**Search for a target shear modulus among crystals of space group Pm**

I go through 11 crystals of space group Pm one by one, calculating the shear modulus with PET-OMat-S in UPET 0.3.1, until one is within 2 GPa of 76 GPa.

Earlier calculations give the following formation energy for the candidates:

```
candidate      formation energy (eV/atom)
YAl3Ga3InN8                        −0.827
Ni2PdPtSiGe3                       −0.398
PdIrGe                             −0.249
Fe4CoPd                             0.028
AlGa5As6                           −0.356
MnAl5Co2PtIr                       −0.667
Ta2PtWSiGe3                        −0.017
Al6As5P                            −0.502
Co2Sb2PS                           −0.309
Ni2PdIrSi2Ge2                      −0.426
Ti3WSi4                            −0.585
```

Earlier results for crystals of space group Pm show that those with a higher formation energy mostly have a lower shear modulus. I use this to choose the next candidate.

Run 1 is Fe4CoPd, giving 43 GPa. Too low. I switch to a lower formation energy, choosing AlGa5As6 at −0.356 eV/atom: 39 GPa. AlGa5As6 does not follow the guide: its result is further off. So formation energy is not the only thing that matters, and I continue. Since the value is too low, I pick YAl3Ga3InN8, whose formation energy is lower at −0.827 eV/atom. Result: 76 GPa. This is the crystal sought. Search finished after three runs.